Which of these 14 crystals that contain palladium reaches a mean nearest-neighbour distance of 2.07 Å within 0.02 Å? Running them in turn with PET-OMAD-S in UPET 0.3.1.

Table of candidates with their known mean atomic mass:

```
candidate,mean atomic mass (u)
PdPtSi2 (Pmn2_1),89.42
PdPb2 (I4/mcm),173.61
Mg2ZnPd (P4/mmm),55.10
InAuPd2 (P-3m1),131.16
NiPdSi2 (P2_1),55.32
Pd2Ir2SiGe (P3m1),116.33
PdWGe (P4/nmm),120.96
PdF2 (rutile),48.14
In2Ag3Au2Pd3 (Pm),126.65
PdS (P4_2/m),69.24
Pd2Pt2Si3Ge (Pm),94.99
LuPd2Pb (Heusler),148.75
MgPd (P4/mmm),65.36
PdPtTe4 (P2_1/c),135.32
```

For crystals that contain palladium, a higher mean atomic mass mostly goes with a larger mean nearest-neighbour distance. That is from earlier results. We use it to pick the next candidate.

First calculation, Pd2Ir2SiGe: 2.47 Å. Too high. Next comes PdF2, whose mean atomic mass is lower at 48.14 u. Its result is 2.08 Å. This crystal is the one we wanted. Search done after two runs.